This search looked for the pressure that brought the volume per atom of Na3Sb (P6_3/mmc) to 28.49 Å³, with a tolerance of 0.20 Å³, using PBEsol in the unnamed code. Only the settings -1, 0, 0.3, 0.7, 1.5, 3, 5, 7.5 and 10 GPa were available for the runs.

The first run, at 0 GPa, gave 28.88 Å³.

At this point the result was too high. It is known that pressure lowers the volume per atom. The search therefore moved to 3 GPa, which gave 25.72 Å³.

Following a straight line through the last two points, the target was expected at about 0.37 GPa. The next run, at 0.3 GPa, gave 28.46 Å³.

The result lay close enough to the target of 28.49 Å³, so the search stopped here.

Each run from the steps above appears in the table below, listed in the order of execution.

| pressure (GPa) | volume per atom (Å³) |
|---|---|
| 0 | 28.88 |
| 3 | 25.72 |
| 0.3 | 28.46 |